At what biaxial strain in the (0001) plane does the strain normal to the plane of WMoSe4 (P-6m2) come to -0.20 % within 0.04 %? I determined this with GFN1-xTB calculations in tblite. The available runs cover -1.6, -0.8, +0.8 and +1.6 % and nothing in between.

At -1.6 % the result is 0.41 %. With the value too high, I used what is known from physics: a crystal that is stretched in a plane usually gets thinner across it. That pointed me to +0.8 %, and the run gave -0.21 %. This result meets the target within the tolerance, and two runs were enough.